**Which of the crystals that contain fluorine has the wanted band gap?**

This search looks among 11 crystals that contain fluorine for a band gap of 4.532 eV within 0.100 eV. Candidates are taken one by one, and each is calculated with HSE06@PBE in GPAW 26.7.0. The crystal structures used here had been relaxed beforehand with PBE+D3(BJ). The table gives the known mean atomic mass of every candidate.

```
candidate	structure	mean atomic mass (u)
AuBiF4	Cmmm	80.32
HfBr2F2	Cmmm	75.26
K2AuF5	Cmcm	46.27
AsH4F	Cmc2_1	16.33
TaSbF8	Cmmm	45.47
BiAsN2F2	C2/c	58.32
LiYH2F2	R3m	22.64
CaGeF4	P4/nmm	31.45
AsPH8F2	Cm	12.66
TaAsF8	Cmmm	40.79
H3OF	Pnma	7.60
```

The choice is guided by earlier results for crystals that contain fluorine, in which a higher mean atomic mass mostly goes with a smaller band gap.

First, TaSbF8 is calculated, with a result of 4.069 eV.

The result is too low. Going to a lower mean atomic mass leads us to CaGeF4 (mean atomic mass 31.45 u), with a result of 5.426 eV.

A linear estimate from the last two results places the target near a mean atomic mass of 40.69 u. The nearest remaining candidate is TaAsF8 (40.79 u), which yields 4.275 eV.

The outcome of this search is negative. Based on the results in hand and on the rule that steered the choice of candidates, we expected the right crystal to have a mean atomic mass somewhere between 31.45 u and 40.79 u. The remaining candidates all lie outside that range, so no further run was set up. Of the crystals computed, TaAsF8 gave the nearest value, 4.275 eV.